Among 13 crystals of space group Cm, I want the one whose mean nearest-neighbour distance comes to 2.49 Å within 0.03 Å. The mean nearest-neighbour distance is calculated with PBEsol in VASP, candidate by candidate. Known mean atomic mass of each candidate:

\begin{tabular}{lr}
\hline
candidate & mean atomic mass (u) \\
\hline
Sc4AlGa2InN8 & 35.8 \\
Ga3InAsP3 & 61.5 \\
MgZnCd2Se4 & 78.8 \\
Cs6ZnSnTe6 & 124.8 \\
Zr3Hf5S4 & 107.9 \\
Zn2CdO3 & 48.5 \\
Zn3CdSe4 & 78.1 \\
LiCu2Ag2Cl5 & 52.7 \\
MgHg3Se2S2 & 106.0 \\
Al3SbAs2 & 58.8 \\
Sn5Pb5Te4S6 & 116.6 \\
GaInAsP & 72.6 \\
TaVN & 82.0 \\
\hline
\end{tabular}

My choice follows earlier results for crystals of space group Cm, in which a higher mean atomic mass mostly came with a larger mean nearest-neighbour distance.

I begin with GaInAsP and get 2.43 Å. Too low, so next a crystal with a higher mean atomic mass: Zn3CdSe4, at 78.1 u. It gives 2.47 Å. It matches 2.49 Å within the tolerance, so this is the crystal I wanted.